Calculations with PET-MAD-S 1.6 in UPET were used to find at which biaxial strain in the (010) plane the volume per atom of KTaCu2Se4 (Ama2) came to 25.9 Å³, within 0.1 Å³. The settings open to the runs were limited to -2, -1, 0, +1 and +2 %.

The first calculation was done at 0 % and gave 26.2 Å³.

At this point the result was too high. It is known that stretching a crystal usually gives it more volume, so the search moved to −2 %. This gave 25.6 Å³.

A straight line through the last two runs reached the target at about −1.0 %. The nearest available setting was −1 %, which gave 25.9 Å³.

This met the target within the tolerance. In all, three runs were made.